## Picking a crystal by maximum zone-centre phonon frequency without LO shift among crystals that contain potassium

Which of 13 crystals that contain potassium has a maximum zone-centre phonon frequency without LO shift of 919.4 cm⁻¹, within 20.0 cm⁻¹? The maximum zone-centre phonon frequency without LO shift is calculated with MACE-MPA-0 in MACE, one candidate at a time.

Earlier calculations give the volume per atom of each candidate, listed in the table below.

| candidate | volume per atom (Å³) |
|---|---|
| KMg4As2P (P4/mmm) | 24.6 |
| KZn4SbO3 (P-6m2) | 18.5 |
| K2FeCoSe4 (C2) | 26.9 |
| KLaHfO4 (P4/nmm) | 16.2 |
| KCa2OsO6 (Fm-3m) | 15.3 |
| K2CaTiO4 (Pmm2) | 14.6 |
| KScPb2O6 (Amm2) | 15.8 |
| KIn2MoF6 (Fm-3m) | 19.9 |
| CsKSnCl6 (F-43m) | 32.3 |
| KLaGeO4 (P4/nmm) | 14.2 |
| KLiTa2O6 (R32) | 12.4 |
| KHf2BiO6 (Pmm2) | 14.5 |
| K5Sr2Sb3 (I4/mmm) | 41.9 |

To pick the next candidate, we use a trend seen in earlier results for crystals that contain potassium: a larger volume per atom mostly comes with a lower maximum zone-centre phonon frequency without LO shift.

1. As a first candidate, CsKSnCl6 gives 288.6 cm⁻¹.
2. With the value below the target, KLiTa2O6 is chosen for its smaller volume per atom of 12.4 Å³. It yields 906.5 cm⁻¹.

Here the search ends, since this is the crystal we wanted.